Locating the biaxial strain in the (001) plane at which KLiTe (P4/nmm) attains a given mean nearest-neighbour distance

At what biaxial strain in the (001) plane does the mean nearest-neighbour distance of KLiTe (P4/nmm) reach 3.0814 Å, within 0.0010 Å? We answer this with SevenNet-l3i5 calculations in SevenNet. Runs are limited to -2, -1, 0, +1 and +2 %, and no intermediate settings are available.

We begin at 0 %, which gives 3.1001 Å.

Physically, stretching a crystal usually moves its atoms apart. As the value so far is too high, the next run was made with −1 %, which yields 3.0938 Å.

A linear estimate from the last two results places the target near −3.0 %. We therefore run at −2 %, the closest available setting, and obtain 3.0810 Å.

This value, 3.0810 Å at −2 %, meets the target of 3.0814 Å, so three runs were sufficient.